The task is to find the pressure at which GeSn2 (P-3m1) has a lattice parameter a of 4.45 Å, within 0.01 Å, using PBE calculations in GPAW. Here the choice is restricted: a run can be set up at 0, 1.5, 3 and 4.5 GPa, but nowhere else.

Starting at 0 GPa, the calculation gives 4.49 Å. The result so far is too high, and physics points the way: pressure usually shortens the lattice parameters. Moving accordingly to 3 GPa gives 4.40 Å. Drawing a straight line through the last two results points to roughly 1.3 GPa. The closest setting on offer, 1.5 GPa, yields 4.44 Å. With that, the target of 4.45 Å is met within the tolerance after three runs.